Of 12 crystals that contain nickel, the one whose density of states near the Fermi level equals 1.33 states/eV per atom to within 0.03 states/eV per atom is to be identified. Calculations are done singly, with PBE using VASP 6.6.1. The table below lists the volume per atom of the candidates, taken from previous calculations.

| candidate | volume per atom (Å³) |
|---|---|
| MnNiSb (half-Heusler) | 17.194 |
| MnInNiSn (F-43m) | 18.404 |
| NiCu3Ru (I4mm) | 12.184 |
| AlFeNiPt (F-43m) | 13.289 |
| NiPdSiGe (Pm) | 14.444 |
| NbNi3 (Pmmn) | 12.370 |
| TiNiRuSi2 (I-4m2) | 14.101 |
| NiIrRu2 (P-6m2) | 13.388 |
| HfNiSi2 (Pmn2_1) | 14.225 |
| TiNbAl2Ni4 (P4/mmm) | 13.147 |
| Ni3PtSi4 (P4mm) | 12.581 |
| CoNiRu (Imm2) | 11.681 |

In earlier work on crystals that contain nickel, crystals with a larger volume per atom have mostly shown a lower density of states near the Fermi level. The next candidate is chosen with this in mind.

1. For HfNiSi2, the first candidate, the calculation gave 0.28 states/eV per atom.
2. As the value is too low, the search moved to a smaller volume per atom, choosing CoNiRu (11.681 Å³). The calculation gave 1.34 states/eV per atom.

This identifies the crystal in question, and no further candidates were examined.